Calculations with HSE06@PBE in GPAW 26.7.0 are used to find the pressure at which the band gap of HfWO5 (I4mm) comes to 3.37 eV, within 0.02 eV. Structural relaxation had been done earlier, with r2SCAN. Only the settings 0, 4, 8 and 12 GPa are available for runs.

At 0 GPa, the first run yields 3.30 eV.

The first run used a setting at one end of the available range, and its result was too low. Only settings on one side of it remain, so the next run uses 4 GPa, which gives 3.37 eV. The result lies within the tolerance, and the search stops here.